At which biaxial strain in the (0001) plane does the volume per atom of RhTe2 (CdI2 type) come to 23.69 Å³, within 0.05 Å³? This was determined from PBE+rVV10L calculations in VASP. Runs can only be performed at the following settings: -2.4, -1.2, 0, +1.2 and +2.4 %.

A first calculation was made at 0 %, giving 24.14 Å³. The value so far is too high. Since stretching a crystal usually gives it more volume, the next run uses −2.4 %, which gives 23.67 Å³.

The target of 23.69 Å³ is thus met within tolerance, and the search stops here. If the runs are interpolated, exactly 23.69 Å³ corresponds to about −2.30 %.